Candidates come from a set of 12 crystals that contain rhenium, and PBE calculations in Quantum ESPRESSO give the density of states near the Fermi level of each in turn until one reaches 0.61 states/eV per atom, within 0.02 states/eV per atom.

The table below collects the mean nearest-neighbour distance of the candidates from earlier calculations.

| candidate | mean nearest-neighbour distance (Å) |
|---|---|
| TiReB (Fmmm) | 2.35 |
| ReWB (Fmmm) | 2.37 |
| BaReO3 (cubic perovskite) | 2.19 |
| ReB2 (P6_3/mmc) | 1.96 |
| RhRe (P4/mmm) | 2.69 |
| Ag2ReMoO6 (R-3) | 2.08 |
| Na2ReMoO6 (R-3) | 2.08 |
| Cu2ReMoO6 (R-3) | 1.97 |
| NbReSi4 (C2/m) | 2.63 |
| CoRePb2O6 (I4/m) | 2.08 |
| ReMoO6 (P4/mmm) | 1.88 |
| TaReB (Fmmm) | 2.39 |

The search draws on earlier results for crystals that contain rhenium, which show that a larger mean nearest-neighbour distance mostly comes with a higher density of states near the Fermi level.

We start with Cu2ReMoO6, which gives 0.56 states/eV per atom.

The result lies below the target. We move to a larger mean nearest-neighbour distance and take Ag2ReMoO6 (2.08 Å), which yields 0.29 states/eV per atom.

Contrary to the rule of thumb, Ag2ReMoO6 lands further from the target, which shows that the mean nearest-neighbour distance is not the only factor. We continue. To bring the result up toward the target, we choose a larger mean nearest-neighbour distance: TaReB with 2.39 Å, giving 0.60 states/eV per atom.

With this result, the crystal matches the target, and the search finishes.